The target is a work function of 4.8 eV, with a tolerance of 0.1 eV. We compute candidates from 10 films with (11-20) faces that contain phosphorus one after the other, using PBEsol in VASP 6.6.1.

The table below lists the mean nearest-neighbour distance of each candidate from earlier calculations.

| candidate | crystal structure | film | mean nearest-neighbour distance (Å) |
|---|---|---|---|
| Al4GaSb2P3(11-20) | R3m | 6.1 Å | 2.44 |
| InBP2(11-20) | P3m1 | 5.4 Å | 2.08 |
| ZnGeAsP(11-20) | R3m | 5.9 Å | 2.32 |
| Lu2BiP(11-20) | R-3m | 6.0 Å | 2.79 |
| Al4In6As5P5(11-20) | – | 10 Å, Al at the surface | 2.58 |
| GaSbP6(11-20) | R3m | 18.2 Å | 2.30 |
| TlAuP2(11-20) | R3m | 4.0 Å | 2.36 |
| In2AsP(11-20) | – | 10 Å, In at the surface | 2.69 |
| ZnSiP2(11-20) | P3m1 | 5.6 Å | 2.23 |
| SrZrPI(11-20) | R3m | 6.0 Å | 2.74 |

Among films with (11-20) faces that contain phosphorus, a larger mean nearest-neighbour distance has mostly gone together with a smaller work function in earlier results, and the search makes use of this.

1. The first candidate is ZnGeAsP(11-20), and its work function comes out as 5.2 eV.
2. The result lies above the target. We move to a larger mean nearest-neighbour distance and choose Al4GaSb2P3(11-20) (2.44 Å), which yields 5.1 eV.
3. Since the result is too high, we go to a larger mean nearest-neighbour distance: Al4In6As5P5(11-20), at 2.58 Å, gives 4.8 eV.

This crystal matches the target of 4.8 eV, and the search stops after three runs.